## Selection of a crystal by band gap from crystals that contain zirconium

Which of 8 crystals that contain zirconium comes to a band gap of 0.97 eV, within 0.20 eV, was determined through successive rSCAN calculations in Quantum ESPRESSO, one candidate per run. The underlying structures are those obtained from an earlier relaxation with PBE. For all candidates, the mean atomic mass is known beforehand, as shown below.

| candidate | structure | mean atomic mass (u) |
|---|---|---|
| ZrVMn | Imma | 65.70 |
| Zr2HfTiS8 | I-42m | 55.44 |
| Zr3TiO8 | I-42m | 37.46 |
| Zr3TaC4 | P-6m2 | 62.83 |
| Sr2ZrHfO6 | P4/mmm | 54.09 |
| Zr4HfTi3Si8 | Pm | 56.98 |
| Zr3Ru2WSi3 | Amm2 | 82.66 |
| ZrMoO5 | Pm | 38.17 |

Among crystals that contain zirconium, a higher mean atomic mass has in earlier results mostly gone with a smaller band gap, which served as a guide in choosing the next candidate. For Zr3TaC4, the first crystal calculated, the band gap is 0.00 eV. Since the value falls short of the target, the next candidate is Sr2ZrHfO6, whose mean atomic mass is lower at 54.09 u. Its result is 3.94 eV. The straight line connecting the two most recent results reaches the target at a mean atomic mass of about 60.68 u, so Zr4HfTi3Si8, with 56.98 u, is calculated next. It gives 0.00 eV. From the last two results, a linear estimate points to a mean atomic mass of about 56.27 u. Among the crystals not yet calculated, Zr2HfTiS8 lies nearest, at 55.44 u, and gives 0.95 eV. Its result meets the target of 0.97 eV within the tolerance, which identifies it as the crystal sought.